Strain along [11-20] under uniaxial stress needed for a chosen median optical transition energy in SrBi2O6 (P-31m)

This search finds the strain along [11-20] under uniaxial stress for which the median optical transition energy of SrBi2O6 (P-31m) equals 9.44 eV within 0.01 eV. Calculations: r2SCAN (shifted to the DD-r2SCANH gap), VASP. The search is limited to 0, +1, +2 and +3 %. Runs at other settings are not possible.

We start at 0 %. The result is 9.57 eV. The first run used an end setting and gave a value that was too high. Only settings on one side remain. The next is +1 %, which gives 9.52 eV. From the last two runs, a straight line hits the target at roughly +2.6 %. At +3 %, the closest setting, the result is 9.35 eV. A linear estimate from the last two runs points to about +1.9 %. We run the nearest setting, +2 %, and get 9.44 eV. This is within the tolerance, so the search ends.